Matching a prescribed elastic constant C11 within crystals of two elements

Among 12 crystals of two elements, one with an elastic constant C11 of 350.1 GPa within 20.0 GPa is sought. Candidates are calculated one after another using LDA in Quantum ESPRESSO 7.5.

Values of formation energy for the candidates, obtained in earlier calculations, are collected in the table below.

| candidate | structure | formation energy (eV/atom) |
|---|---|---|
| ZnTe | zinc blende | -0.38 |
| BAs | zinc blende | -0.02 |
| NbP | I4_1md | -1.12 |
| CdSe | zinc blende | -0.53 |
| Mg2Si | antifluorite | -0.17 |
| SnSe | rock salt | -0.44 |
| ZnTe | wurtzite | -0.37 |
| TiRu | CsCl type | -0.77 |
| SiO2 | rutile | -3.15 |
| HfAu2 | I4/mmm | -0.65 |
| LaB6 | Pm-3m | -0.57 |
| GaN | zinc blende | -0.78 |

Earlier calculations on crystals of two elements indicate that formation energy and elastic constant C11 mostly move in opposite directions: a higher formation energy usually accompanies a lower elastic constant C11. The candidates are chosen accordingly. BAs is taken first and gives 288.0 GPa. Since the result is too low, ZnTe (wurtzite) is chosen next for its lower formation energy (-0.37 eV/atom). Its calculation yields 93.1 GPa. For ZnTe (wurtzite), the value departs from the target rather than approaching it. The formation energy thus accounts for only part of the variation, and further candidates are needed. A result below the target calls for a crystal with a lower formation energy. The next candidate, GaN (-0.78 eV/atom), gives 287.8 GPa. The value lies below the target. The search therefore moves to NbP, with a lower formation energy of -1.12 eV/atom, and obtains 358.6 GPa. This crystal is therefore the one sought, and the search ends.